Dependence of the in-plane stress of TaMoSe3S (P3m1) on biaxial strain in the (0001) plane

The target is an in-plane stress of 1.54 GPa for TaMoSe3S (P3m1), within 0.20 GPa. The corresponding biaxial strain in the (0001) plane is located by a sequence of PBE+D3(BJ) calculations in GPAW 26.7.0. Only the settings -1, -0.5, +0.5 and +1 % are accessible to the calculations.

The search begins at +1 %, where the value is 2.16 GPa.

The current value is too high. It is known that more stretching needs more tensile stress. The search therefore moves to +0.5 %, which yields 1.08 GPa. The target, 1.54 GPa, lies between the results for +0.5 % and +1 %, which are neighbouring settings, but neither result is within the tolerance. The closest is +0.5 %, with 1.08 GPa. A linear interpolation between the two results reaches the target at about +0.71 %.